We seek the share of W replaced by Mo at which NbW3Se5S3 (Pm) has a density of 8.2 g/cm³, to within 0.1 g/cm³, and we use LDA in SIESTA 5.4.2 to find it. We can run the calculation only at 0, 33.3, 66.7 and 100 %.

We begin at 100 % and obtain 6.3 g/cm³. An extreme setting starts the search, and its result falls short of the target. This leaves candidates on one side only. Among them, 66.7 % comes next and gives 7.0 g/cm³.

From a linear estimate through the last two points, the target lies at about 10 %. At 0 %, the closest available setting, the calculation gives 8.2 g/cm³. With this value inside the tolerance, the search stops. It takes three runs in all.